## Dependence of the lattice parameter b of NbV2WSi8 (Pmmm) on the pressure and choice of a working point

The aim of this experiment is to find the pressure at which NbV2WSi8 (Pmmm) has a lattice parameter b of 6.3881 Å, with a tolerance of 0.0050 Å. The runs use PBE in VASP 6.6.1. Calculations are available only at the following settings: 0, 2, 4 and 8 GPa.

A first calculation at 0 GPa returns 6.4143 Å. The present result is too high, and pressure usually shortens the lattice parameters. This points to 4 GPa as the next setting. There the value comes out at 6.3650 Å.

Assuming a straight-line dependence through the last two runs, the target would be met at about 2.1 GPa. At 2 GPa, the nearest available setting, the result is 6.3889 Å. With this the target of 6.3881 Å is met within the tolerance, and the search is complete.